## Finding the biaxial strain in the (0001) plane that gives LiAg2BrCl2 (P3m1) a specified volume per atom

At which biaxial strain in the (0001) plane does the volume per atom of LiAg2BrCl2 (P3m1) come to 20.44 Å³, within 0.03 Å³? Calculations with PBEsol, carried out in VASP, are used to answer this. Runs are possible at -1.5, 0, +1.5 and +3 %, and at no intermediate or other setting.

The search begins at -1.5 %, where the result is 19.87 Å³. The result so far is too low, and since stretching a crystal usually gives it more volume, the setting 0 % is the appropriate next step. It gives 20.08 Å³. Drawing a straight line through the last two points puts the target near +2.6 %. The next run is therefore made at +3 %, the nearest available setting, and gives 20.45 Å³. The result at +3 %, 20.45 Å³, lies within the tolerance. The search therefore ends after three runs.